To find where the pressure of Sn (diamond) comes to 0.6 GPa, within 0.2 GPa, we vary the isotropic strain and calculate each setting with r2SCAN in the unnamed plane-wave code. Only the settings -3, -2.5, -2, -1.5, -1 and -0.5 % are available for calculation.

The first run, at -2.5 %, gives 3.9 GPa. The current value is too high. It is known that compressing the lattice raises the pressure, so the search shifts to -1 % and finds 1.4 GPa. Drawing a straight line through the two latest points puts the target near -0.52 %. At -0.5 %, the nearest setting we can use, the value is 0.7 GPa. That is within the tolerance, so the search stops here.